At which biaxial strain in its plane does the electron affinity of NaBiCl4 (single layer) come to 4.85 eV, within 0.01 eV? Calculations with PBEsol in GPAW give the answer. Results can be looked up for the settings 0, +1, +2 and +4 %, but not for any intermediate setting.

The search begins with a run at 0 %. The result is 4.71 eV. The first run was made at an extreme setting, and the result was below the target. Only one side of the range is left to try. With +2 % the value is 4.78 eV.

Drawing a straight line through the last two results, we expect the target at about +4.0 %. The run at +4 %, the nearest setting we can use, gives 4.85 eV. This meets the target within the tolerance. In total the search took three runs.

The table below lists every run described above, in the order in which it was made.

```
strain (%)	electron affinity (eV)
0	4.71
2	4.78
4	4.85
```